At which share of Se replaced by Te does the lattice parameter a of Bi2Sb2Se3S3 (Cm) reach 4.112 Å, within 0.006 Å? We answer this with PBE+D3(BJ) calculations in VASP 6.6.1. The available settings are 0, 33.3, 50, 83.3 and 100 %. Runs at any other setting are not possible.

The first run, at 100 %, gives 4.134 Å.

The first run already sat at an end of the range and came out too high. So the search can only move in one direction. We try 83.3 % next. It gives 4.114 Å. This is close enough to 4.112 Å. The search ends after two runs.